Finding the strain along [100] under uniaxial stress that gives K2MnS2 (Ibam) a chosen transverse strain

This section searches for the strain along [100] under uniaxial stress that brings the transverse strain of K2MnS2 (Ibam) to 0.597 %, to within 0.060 %, using PBEsol calculations in GPAW. Runs are possible at -1.6, -0.8, +0.8 and +1.6 %, and not at any setting in between.

The result of the first run, at +0.8 %, is -0.277 %.

It is known that a crystal that is stretched in one direction usually shrinks across it. As the value obtained so far is too low, the search moves to -1.6 %, and the result there is 0.567 %. The target, 0.597 %, is reached within the tolerance, so the search ends.